**Solving for the strain along [111] under uniaxial stress at which Li2O (antifluorite) reaches a target band gap**

The strain along [111] under uniaxial stress is varied for Li2O (antifluorite). The aim is a band gap of 4.82 eV, with a tolerance of 0.01 eV. Quantum ESPRESSO computes each run with PBEsol. The available settings are 0, +1.5, +3 and +4.5 %. No others can be used.

The search begins at +4.5 %. This gives 4.80 eV.

An extreme setting was tried first. The value there is too low. Only one direction is left open. Setting +3 % is run next. It yields 4.83 eV. The result is close enough to 4.82 eV. No further run is needed.